# Finding a chosen band gap among crystals that contain oxygen

The target is a band gap of 4.6 eV, within 0.2 eV. There are 16 crystals that contain oxygen to choose from. Candidates are calculated one by one, using AM05 in ABINIT. Each candidate's volume per atom comes from an earlier calculation. The table gathers these values.

```
candidate   structure  volume per atom (Å³)
BeO          wurtzite                   6.9
SrMgO2         P4/mmm                  13.9
Ba2ZrTiO6       Fm-3m                  13.6
SnO2           rutile                  12.2
Ba2ZrSnO6       Fm-3m                  14.4
Ca3PbO          Pm-3m                  22.3
BaSrZrTiO6      F-43m                  13.3
SrCaO2           R-3m                  15.2
Ca3SnO          Pm-3m                  21.9
BaSrO2         P4/mmm                  19.2
Sr2ZrSnO6       Fm-3m                  13.7
BaSrZrSnO6      F-43m                  14.1
HfO2         P4_2/nmc                  10.8
BaO2           I4/mmm                  16.6
SrCaO2         P4/mmm                  15.4
SrO         rock salt                  16.9
```

Earlier results cover crystals that contain oxygen. In them, the band gap is mostly smaller where the volume per atom is larger. This helps decide which candidate to try.

BaSrZrSnO6 is calculated first. The result is 4.3 eV. The value is too low. The next crystal, Ba2ZrTiO6, has a smaller volume per atom: 13.6 Å³. It gives 2.4 eV. The result for Ba2ZrTiO6 moved away from the target. This goes against the rule of thumb. So the volume per atom is not all that counts. The search goes on. Since the value is too low, HfO2 is chosen next for its smaller volume per atom, 10.8 Å³. It gives 4.6 eV. The search ends here. This crystal is the one sought.